Among 8 crystals that contain lithium, the search looks for one with a band gap of 1.2 eV (within 0.1 eV). Each candidate is calculated separately with r2SCAN+D3(BJ) in VASP. Before these calculations, all structures were relaxed with a different method, PBE. The table below lists the mean atomic mass of each candidate, which was known before the search began.

```
candidate,structure,mean atomic mass (u)
RbLi3O2,P-3m1,23
Cs2LiSbBr6,Amm2,87
Li3As,P6/mmm,24
Li4In2SnPb,R-3m,73
Li2Mg3As2Se,P4/mmm,39
Li3Ag2F5,Immm,33
Na2LiAg2F5,Imm2,36
Li4AgCl5,R-3m,31
```

Among crystals that contain lithium, earlier results suggest that the band gap mostly falls as the mean atomic mass rises. The search uses this to choose the next candidate.

For the first candidate, Cs2LiSbBr6, the calculation gives 0.7 eV. To bring the result up, the search picks a crystal with a lower mean atomic mass: Li4In2SnPb (73 u). It gives 0.0 eV. Against the rule of thumb, the result moved away from the target with Li4In2SnPb. The mean atomic mass does not account for everything, so the search goes on. To bring the result up, the search picks a crystal with a lower mean atomic mass: Li2Mg3As2Se (39 u). It gives 0.0 eV. Too low, so the next choice is Li3As, whose mean atomic mass is lower (24 u). The result is 1.3 eV. This crystal fits the search, and no further candidates are needed.